Which of 9 crystals that contain calcium comes to a band gap of 2.72 eV, within 0.10 eV, is found by calculating the candidates one after another with LDA in SIESTA 5.4.2. These calculations start from structures that had already been relaxed, using PBEsol rather than the method applied here.

The mean atomic mass of every candidate is already known and is listed in the table below.

| candidate | mean atomic mass (u) |
|---|---|
| CaZrAl2O6 (Imm2) | 28 |
| BaCaSn2O6 (P4/mmm) | 51 |
| K3Ca2SbO6 (Fddd) | 35 |
| CaLiP (P-62m) | 26 |
| Ba2SrCaTi4O12 (I4/mmm) | 39 |
| CaLi2PbO4 (I-42m) | 41 |
| CaRuO3 (cubic perovskite) | 38 |
| Ca3Cu3SbAsP (P-6) | 60 |
| CaIn2Si2 (P4mm) | 65 |

Previous results for crystals that contain calcium point to a pattern. Those with a higher mean atomic mass tend to have a smaller band gap, and this pattern steers the search.

The first candidate is Ba2SrCaTi4O12, whose band gap comes out at 1.72 eV. To bring the value up toward the target, we take CaZrAl2O6, with a lower mean atomic mass of 28 u. Its result is 3.55 eV. Joining the last two results with a straight line points to a mean atomic mass near 33 u. The closest remaining candidate is K3Ca2SbO6, at 35 u, which yields 2.69 eV. K3Ca2SbO6 meets the target with 2.69 eV, after three runs.